Biaxial strain in the (001) plane needed for a chosen volume per atom in NbO2 (I4_1/amd)

The volume per atom of NbO2 (I4_1/amd) should come to 11.708 Å³, give or take 0.010 Å³. We vary the biaxial strain in the (001) plane and compute the volume per atom with PBE+D3(BJ)-ATM in the unnamed plane-wave code. The search is limited to -1.5, -1, -0.5 and 0 %. Runs at other settings are not possible.

Starting at −1.5 % yields 11.518 Å³. Because stretching a crystal usually gives it more volume, a result that is too low calls for a move toward −1 %. That run gives 11.616 Å³.

A linear estimate from the last two runs points to about −0.53 %. We run the nearest setting, −0.5 %, and get 11.714 Å³. The target is met at −0.5 %, with 11.714 Å³, after three runs.

The following table gives every run in sequence.

```
strain (%)  volume per atom (Å³)
−1.5                      11.518
−1                        11.616
−0.5                      11.714
```